At which pressure does the density of Ir (fcc) reach 22.70 g/cm³, within 0.03 g/cm³? MEAM calculations in LAMMPS are used to find out. Runs are available only at 0, 2.5, 5 and 10 GPa.

The search starts at 0 GPa, where the value is 22.55 g/cm³. The result so far is too low. Since pressure raises the density, the next run uses 5 GPa, which gives 22.84 g/cm³. A linear estimate from the last two runs puts the target near 2.6 GPa. The closest setting available is 2.5 GPa, and it yields 22.70 g/cm³. The value falls inside the tolerance, and the search ends here.